The task is to find the biaxial strain in the (001) plane that brings the strain normal to the plane of SiGeSn2 (P-4m2) to 0.9 %, within 0.1 %, using PBEsol in VASP. Our options for the calculation are -1, -0.5, +0.5 and +1 %. Any answer has to be one of these.

At +0.5 %, the first calculation comes out at −0.5 %.

With the value too low, and given that a crystal that is stretched in a plane usually gets thinner across it, the next setting to try is −0.5 %. It gives 0.5 %.

If the change were linear, the target would be at about −0.90 %. Nearest to that is −1 %, and the run there gives 0.9 %.

That is within the tolerance, so we stop.